To find which of 9 films that contain cadmium came to a surface energy of 0.36 J/m², within 0.02 J/m², candidates were calculated singly in GPAW with PBE. The mean nearest-neighbour distance of each candidate, known from earlier calculations, was as follows.

```
candidate	crystal structure	film	mean nearest-neighbour distance (Å)
Cd2SnTe3(100)	I4/mmm	8.8 Å	2.9028
Cd3SeS2(11-20)	P3m1	4.3 Å	2.4980
Ca2CdPd(010)	Amm2	8.3 Å	2.8729
Cd3Te2Se(010)	Imm2	20.6 Å	2.7298
CdSe(10-10)	wurtzite	11.4 Å	2.6234
CdS(110)	zinc blende	16.7 Å	2.5264
CdSnO3(001)	Pnma	8.3 Å	2.1072
ZnCd2TeSe2(11-20)	P3m1	4.4 Å	2.5383
Cs2CdCl4(100)	I4/mmm	13.4 Å	2.8817
```

Earlier results for films that contain cadmium showed that those with a larger mean nearest-neighbour distance mostly had a lower surface energy, and this guided the choice of candidates. For the first candidate, CdSe(10-10), the result was 0.24 J/m². Since the value fell short of the target, the next candidate was CdS(110), with a smaller mean nearest-neighbour distance of 2.5264 Å. Its result was 0.35 J/m². The crystal therefore met the requirement, and the search stopped here.